## Selecting from crystals that contain magnesium by effective electron mass

Which of 13 crystals that contain magnesium has an effective electron mass of 0.363 mₑ, to within 0.030 mₑ? To answer this, the effective electron mass is calculated for one candidate at a time, with LDA in GPAW. All structures had first been relaxed with PBE, and the calculations were then done on them.

Each candidate's band gap, known from earlier work of this kind, is given in the table that follows.

```json
[
  {"candidate": "MgSc6HfO12 (C2)", "band gap (eV)": 3.7},
  {"candidate": "NaLaMgMoO6 (F-43m)", "band gap (eV)": 1.8},
  {"candidate": "Mg2AlIn3S8 (R-3m)", "band gap (eV)": 1.4},
  {"candidate": "RbLaMgMoO6 (F-43m)", "band gap (eV)": 1.9},
  {"candidate": "MgZn2CdO4 (Amm2)", "band gap (eV)": 0.6},
  {"candidate": "Mg3Se2S (P3m1)", "band gap (eV)": 2.3},
  {"candidate": "MgSnP2 (I-42d)", "band gap (eV)": 1.0},
  {"candidate": "MgZn2CdTe3Se (Pm)", "band gap (eV)": 0.7},
  {"candidate": "Mg2HfSiO6 (R3)", "band gap (eV)": 4.7},
  {"candidate": "Mg4SiSnO8 (F-43m)", "band gap (eV)": 2.9},
  {"candidate": "Mg2ZrSiO6 (R3)", "band gap (eV)": 4.6},
  {"candidate": "KLaMgTeO6 (F-43m)", "band gap (eV)": 2.1},
  {"candidate": "MgCd2Se2S (I-4m2)", "band gap (eV)": 1.0}
]
```

Earlier results for crystals that contain magnesium show that those with a larger band gap mostly have a larger effective electron mass. This guides the choice of the next candidate.

The first candidate is MgSnP2, whose effective electron mass comes out as 0.103 mₑ.

The result is below the target. We therefore move to a larger band gap and take KLaMgTeO6 (2.1 eV), which gives 0.377 mₑ.

This crystal meets the requirement, and the search is complete.